The question in this section is which of 9 point defects in crystals that contain tellurium has a change in volume per atom of 1.1 %, to within 0.1 %. The change in volume per atom was calculated one candidate at a time with WC in SIESTA.

Values of the distance to the site's neighbours from earlier calculations are available for all the candidates and are listed in the table.

```
candidate,crystal structure,defect,mean distance to neighbours (Å)
Zn5TeSe2S2,I-4m2,10% Al,2.339
KLiTe,P4/nmm,"25% Co, +1.5% biaxial strain in the (001) plane",2.726
Zn3HgTe2S2,Cm,12.5% Br,2.744
HgCdTe2,R3m,14.3% In,2.889
Cd5Te4S,R3m,"I-doped, cell of 30 atoms",3.031
InCuTe2,I-42d,25% Bi,2.761
CdTe,wurtzite,25% Al,2.741
Cd2HgTe3,P3m1,12.5% Ga,2.770
Na6MnTe4,P6_3mc,6.25% Sb,2.622
```

The choice of candidates was guided by earlier results for point defects in crystals that contain tellurium, in which a larger distance to the site's neighbours is mostly accompanied by a larger change in volume per atom.

The first candidate is Zn3HgTe2S2 with 12.5% Br, and its change in volume per atom comes out as -0.1 %. Since the result is too low, I moved to HgCdTe2 with 14.3% In, whose distance to the site's neighbours is larger at 2.889 Å, and this gives 1.1 %. This lies close enough to the target of 1.1 %, so the search ended with this crystal after two runs.